Finding the biaxial strain in the (0001) plane that gives Ge3Sn3N8 (R-3m) a desired minimum direct gap

For Ge3Sn3N8 (R-3m), the biaxial strain in the (0001) plane is sought at which its minimum direct gap comes to 0.89 eV, within 0.02 eV, by means of PBE+D3(BJ) calculations performed with CP2K. Structural relaxation had been performed earlier with PBEsol, and the resulting crystal structures were used as they were. Calculations are available only at 0, +0.75, +1.5 and +2.25 %, so the answer can be given only in terms of these settings.

At +0.75 %, the initial run produces 1.00 eV.
This is too high, and a single run does not show in which direction the setting should move, so a second run is made at +2.25 %, giving 0.79 eV.
From a straight line through the last two results, the target should be reached at about +1.54 %, and the run at the nearest available setting, +1.5 %, yields 0.90 eV.
Since this agrees with the target of 0.89 eV within the tolerance, no further runs are needed.